**Searching crystals of space group Pmm2 that contain oxygen for a wanted mean nearest-neighbour distance**

The search covers 13 crystals of space group Pmm2 that contain oxygen. Target: a mean nearest-neighbour distance of 2.076 Å, within 0.009 Å. Each run is one LAK calculation in VASP 6.6.1 for one candidate. The mean atomic mass is already known for each candidate. The table lists it.

```
candidate,mean atomic mass (u)
ZrHfPb2O6,78.0
BaSn2PbO6,67.8
CaHf2PbO6,70.0
BaZr2PbO6,62.3
SrHf2PbO6,74.8
BaHf2PbO6,79.8
MgZn3O4,35.6
Ba2TiSnO6,53.7
Mg2TiSnO6,31.1
Sc2SnPbO6,51.2
TiSnPb2O6,67.7
ZrTi2Pb3O9,63.5
KScTi2O6,27.6
```

We use a trend from earlier results. In crystals of space group Pmm2 that contain oxygen, the mean nearest-neighbour distance is mostly larger when the mean atomic mass is higher. We start with ZrHfPb2O6. The result is 2.137 Å. Above the target. Next candidate: TiSnPb2O6, with a lower mean atomic mass of 67.7 u. Result: 2.075 Å. This is the crystal we wanted. It took two runs.